This search finds the biaxial strain in the (110) plane that brings the mean nearest-neighbour distance of BaTiO3 (cubic perovskite) to 2.177 Å, with a tolerance of 0.001 Å. All runs were done with rigid-ion Morse in LAMMPS. Keep in mind that the calculations are available at 0, +0.8, +1.6 and +2.4 % and at no other settings.

A first calculation at 0 % returns 2.167 Å. The current value is too low, and stretching a crystal usually moves its atoms apart. This points to +0.8 % as the next setting. The run gives 2.170 Å. Drawing a straight line through the last two results, the target falls at about +2.67 %. The nearest setting we can use is +2.4 %. It gives 2.177 Å. That meets the target within the tolerance, which ends the search after three runs.